## Finding the biaxial strain in the (010) plane that gives TiO2 (Pbcn) a target in-plane stress

Using PBE in VASP, we looked for the biaxial strain in the (010) plane at which the in-plane stress of TiO2 (Pbcn) equals -10.2 GPa to within 1.0 GPa. The settings open to us are -3, -1.5, +1.5 and +3 %, and no runs are possible in between.

At +3 %, the first calculation yields 10.3 GPa.

Our current value is too high. Physics points the way here: more stretching needs more tensile stress. Following that, we moved to +1.5 % and obtained 5.2 GPa.

From a straight line through the previous two points, the target should lie at roughly -3.0 %. Running at the nearest setting, -3 %, gives -10.6 GPa.

This lies within the tolerance of the target, so the search ends here, after three runs.